For TaCoRhRu (Pmmm), the pressure required for a mean nearest-neighbour distance of 2.663 Å within 0.001 Å is located by successive PBE runs in GPAW 26.7.0. Calculations are available only at the following settings: 0, 2.5, 5 and 7.5 GPa.

The search starts at 0 GPa, giving 2.687 Å. The result so far is too high. Given that pressure usually brings the atoms closer together, 5 GPa is chosen next and yields 2.671 Å. A straight line through the last two runs reaches the target at about 7.5 GPa. The nearest available setting, 7.5 GPa, gives 2.663 Å. This agrees with the target within the tolerance. The search ends after three runs.